## Searching crystals of three elements for a target band gap

We search 9 crystals of three elements for one with a band gap of 3.4 eV, within 0.1 eV, and calculate each candidate in turn with r2SCAN in VASP. The crystal structures used here are relaxed beforehand with PBEsol.

The table lists the mean atomic mass of each candidate, which is already known.

| candidate | structure | mean atomic mass (u) |
|---|---|---|
| BaMoSb2 | I4/mmm | 119 |
| AlHO2 | Pa-3 | 15 |
| AuSbS2 | R3m | 96 |
| Al5GaSb6 | Cm | 78 |
| Hg3SeS2 | P-3m1 | 124 |
| SrFeO2 | P4/mmm | 44 |
| V2CdO6 | C2/m | 34 |
| HfCoSb | half-Heusler | 120 |
| Li4AgF5 | I4/mmm | 23 |

Among crystals of three elements, a higher mean atomic mass mostly goes with a smaller band gap, according to earlier results. This guides which candidate we try.

1. We start with SrFeO2, which gives 0.0 eV.
2. This is too low, so we move to a crystal with a lower mean atomic mass: Li4AgF5, with 23 u. It gives 0.9 eV.
3. The result is too low. Next comes AlHO2, whose mean atomic mass is lower at 15 u, and it yields 6.4 eV.

This search finds no match. Going by the results and the rule that guides the search, the wanted mean atomic mass lies between 15 u and 23 u. None of the candidates we have not yet tried fall in that window. The best result remains Li4AgF5's, at 0.9 eV.